Calculations with PBEsol in the unnamed code were made to find at which biaxial strain in the (0001) plane the volume per atom of Mg5Zn3O8 (R3m) would come to 9.178 Å³, with a tolerance of 0.020 Å³. Only the settings -2.25, -1.5, -0.75 and 0 % were open to calculation.

The search began at 0 %, where the value came out at 9.487 Å³.

The current result was too high. As stretching a crystal usually gives it more volume, the setting was moved to -0.75 %, where the value came out at 9.383 Å³.

A linear estimate from the last two runs placed the target near -2.23 %. The run was made at the nearest available setting, -2.25 %, and gave 9.176 Å³.

Since the value was within the tolerance, the search concluded, having required three runs in all.